**Screening crystals of space group I4/mmm that contain oxygen by minimum direct gap**

Among 13 crystals of space group I4/mmm that contain oxygen, one with a minimum direct gap of 2.319 eV, within 0.100 eV, is sought. Each candidate gets a separate HSE06@PBE calculation in GPAW. Structures come from a prior relaxation with PBEsol. Known mean atomic masses of the candidates:

```
candidate   mean atomic mass (u)
RbAuO                       99.5
Na2Li2I2O                   47.1
WMoO6                       47.0
BaLi2Ta2O7                  52.1
HfSn2O6                     56.9
Rb2HgO2                     80.7
BaO2                        56.4
Bi2SO2                      96.4
SrO2                        39.9
Ba4Bi2O                    140.5
K2Na2I2O                    56.3
Y2TeO2                      67.5
Li2Nb2PbO7                  43.2
```

The choice draws on earlier results for crystals of space group I4/mmm that contain oxygen: there, a higher mean atomic mass usually comes with a smaller minimum direct gap.

First calculated is K2Na2I2O: 2.985 eV. Too high, so the search moves to a higher mean atomic mass and takes Y2TeO2 (67.5 u), which yields 3.131 eV. Against the rule of thumb, Y2TeO2 lands further from the target. The mean atomic mass alone does not decide the outcome, and the search continues. Since the result lies above the target, Bi2SO2 comes next, with a higher mean atomic mass of 96.4 u. Its value is 2.312 eV. This crystal fits the target, and no further candidates are needed.